# What biaxial strain in the (0001) plane gives Ti6Si2B (P-62m) the density we want?

The question here is which biaxial strain in the (0001) plane brings the density of Ti6Si2B (P-62m) to 4.315 g/cm³, within 0.010 g/cm³. We answer it with PBE calculations in Quantum ESPRESSO. The choice is limited to the settings that can actually be calculated, namely 0, +1, +2 and +3 %.

A first calculation at +3 % yields 4.294 g/cm³.

Physics gives a clear hint here, since stretching a crystal usually lowers its density. As the value so far is too low, the next step is +2 %, which yields 4.342 g/cm³.

The target of 4.315 g/cm³ turns out to lie in a gap between two neighbouring settings, +2 % and +3 %. Neither result is within the tolerance, so no setting qualifies. The closer one is +3 %, with 4.294 g/cm³, and a straight-line estimate between them places the target at about +2.6 %.